# Solving for biaxial strain in the (001) plane: the mean nearest-neighbour distance of Al2AsP (P-4m2)

Which biaxial strain in the (001) plane yields a mean nearest-neighbour distance of 2.3939 Å (within 0.0010 Å) for Al2AsP (P-4m2)? We answer with PBEsol calculations in GPAW 26.7.0. Runs are possible at -1, 0, +1 and +2 %, and at no other setting.

We start at 0 % and obtain 2.4020 Å. We know that stretching a crystal usually moves its atoms apart. With the current value too high, this points to -1 %, which yields 2.3940 Å. With this run the target 2.3939 Å is met within the tolerance. The search is complete after two runs.